Calculations with r2SCAN in VASP are used to find out at which biaxial strain in the (001) plane the volume per atom of Mg6Te5Se (Cmmm) equals 25.638 Å³, to within 0.040 Å³. Runs are available only at the following settings: 0, +0.8, +1.6 and +2.4 %.

A first run is made at 0 %. It gives 25.356 Å³.

A result that is too low can be corrected with a known relation, namely that stretching a crystal usually gives it more volume. Following it, the search continues at +1.6 %, which gives 25.933 Å³.

The last two results define a straight line that reaches the target at about +0.78 %. Since the closest setting available is +0.8 %, the next run uses it and gives 25.644 Å³.

The search is complete after three runs, because this value is within the tolerance.